Among 9 films with (110) faces that contain phosphorus, which has an ionisation energy of 5.588 eV? We accept a deviation of 0.030 eV. The ionisation energy comes from LDA calculations in GPAW 26.7.0, one candidate at a time. The table below shows the mean nearest-neighbour distance of each candidate, as found in earlier calculations.

| candidate | crystal structure | film | mean nearest-neighbour distance (Å) |
|---|---|---|---|
| GaP(110) | zinc blende | 5.8 Å | 2.34 |
| Zn2Ge2As3P(110) | – | 8 Å, P at the surface | 2.34 |
| B5As2P3(110) | – | 8 Å, As at the surface | 1.92 |
| AlP(110) | zinc blende | 7.7 Å | 2.32 |
| B5P3N2(110) | – | 8 Å, N at the surface | 1.73 |
| BP(110) | – | 8 Å, P at the surface | 1.91 |
| CuPN2(110) | I-42d | 4.6 Å | 1.66 |
| Ga2AsP(110) | – | 8 Å, As at the surface | 2.35 |
| Ga2SbP(110) | – | 8 Å, Sb at the surface | 2.38 |

Among films with (110) faces that contain phosphorus, those with a larger mean nearest-neighbour distance mostly have a lower ionisation energy, according to earlier results. The search follows this.

We start with AlP(110), which gives 5.920 eV. That is too high. So we take a crystal with a larger mean nearest-neighbour distance: Ga2SbP(110), at 2.38 Å. It gives 4.328 eV. Since the value is too low, the next candidate has a smaller mean nearest-neighbour distance. That is GaP(110), with 2.34 Å. Its result is 5.579 eV. So this crystal is the one. The search took three runs.